For CaTi2PbO6 (P4/mmm), which pressure gives a volume per atom of 11.194 Å³, within 0.020 Å³? I find out by running LDA calculations in VASP. Runs are available at 0, 2, 4 and 8 GPa and at no other setting.

At 0 GPa, the first result is 11.398 Å³. With the value too high, I look at what we know: pressure lowers the volume per atom. This points me to 2 GPa, and that run gives 11.291 Å³. A straight line through the last two runs reaches the target at about 3.8 GPa. The nearest setting available is 4 GPa, and it gives 11.189 Å³. That is within the tolerance, which ends the search.